# Target mean nearest-neighbour distance of Mg2SiGeO6 (R3) and the corresponding biaxial strain in the (0001) plane

A mean nearest-neighbour distance of 1.8509 Å, within 0.0009 Å, was sought for Mg2SiGeO6 (R3) by varying the biaxial strain in the (0001) plane. All runs were performed with LDA in VASP. Results can be obtained at 0, +0.5, +1 and +1.5 %, and at no other settings.

The search was begun at 0 %, where 1.8400 Å was obtained. Because stretching a crystal usually moves its atoms apart, a value that is too low indicates on which side the next setting should lie. Accordingly, +0.5 % was tried, with a result of 1.8446 Å. A straight line through the last two runs reaches the target at about +1.18 %. The nearest available setting, +1 %, gave 1.8493 Å. Continuing in the same direction, a run was made at +1.5 %, which yielded 1.8540 Å. Between +1 % and +1.5 %, two neighbouring settings, the target of 1.8509 Å is passed, but neither result lies within the tolerance. The nearer one belongs to +1 % and amounts to 1.8493 Å. On a straight line between the two, the target would be reached at about +1.17 %.